# Screening of crystals that contain zinc for a target band gap

The task is to identify which of 11 crystals that contain zinc has a band gap of 3.2 eV within 0.1 eV. Candidates are calculated one after another with PBE, using GPAW 26.7.0. The structures used here were obtained from a previous relaxation with PBEsol.

Known values of the mean atomic mass are collected for every candidate in the table below.

| candidate | structure | mean atomic mass (u) |
|---|---|---|
| MgZnHgTe3 | C222 | 112.18 |
| ZnHgTeSe | Amm2 | 118.14 |
| Zn4TeSe3 | Cm | 78.25 |
| MgZnO2 | C2/m | 30.42 |
| Na2Zn2SiSe | P4mm | 47.30 |
| Zn3In2GeO8 | Cm | 44.74 |
| ZnFeSb2 | P-3m1 | 91.19 |
| ZnPbTeSe | R3m | 119.79 |
| ZnSnN2 | R-3m | 53.03 |
| MgZnSi2S6 | P1 | 33.82 |
| MgHf2ZnO6 | R3 | 54.27 |

Among crystals that contain zinc, earlier results indicate that the band gap is mostly smaller where the mean atomic mass is higher. This trend was used in selecting candidates.

A first calculation is performed for MgZnHgTe3 and yields a band gap of 0.8 eV. This result is too low, so a crystal with a lower mean atomic mass is taken next: MgHf2ZnO6, with a mean atomic mass of 54.27 u. It gives 4.5 eV. A linear estimate from the two most recent results points to a mean atomic mass of about 74.62 u. The nearest remaining candidate is Zn4TeSe3, with 78.25 u, for which 0.9 eV is obtained. A mean atomic mass between 54.27 u and 78.25 u is indicated by the search rule together with the results obtained so far. Since no untried candidate has a mean atomic mass within these bounds, no further calculations were carried out. The closest result, 4.5 eV, was obtained for MgHf2ZnO6.